Target: a minimum direct gap of 0.36 eV ± 0.02 eV for InAs (zinc blende), by adjusting the pressure. Calculations: HSE06, PySCF. The geometries used here were relaxed with PBEsol in a separate step. Only the settings 0, 1.5, 3 and 4.5 GPa are available for runs.

We start at 0 GPa and obtain 0.22 eV. Since the first run already sat at the end of the range and fell short of the target, only settings on one side are left. Next is 3 GPa: 0.50 eV.

The last two runs, joined by a straight line, point to about 1.5 GPa. The closest setting we can use is 1.5 GPa, giving 0.37 eV. That is close enough to the target of 0.36 eV, and no further runs are needed.